## What pressure brings the band gap of AlB3N4 (Imm2) to a target value

Which pressure brings the band gap of AlB3N4 (Imm2) to 2.27 eV, give or take 0.01 eV? The calculations below, done with PBE+D3(BJ) in VASP 6.6.1, settle it. Runs were only possible at 0, 0.5, 1, 1.5 and 2 GPa, so the answer is limited to those points.

At 2 GPa, the first calculation comes out at 2.00 eV. With the first run at the end of the range already too low, the search could only move one way. Running 1.5 GPa gave 2.06 eV. A straight line through the last two runs reaches the target at about -0.25 GPa. The nearest available setting is 0 GPa, which gives 2.27 eV. That matches 2.27 eV within tolerance, so the search is done.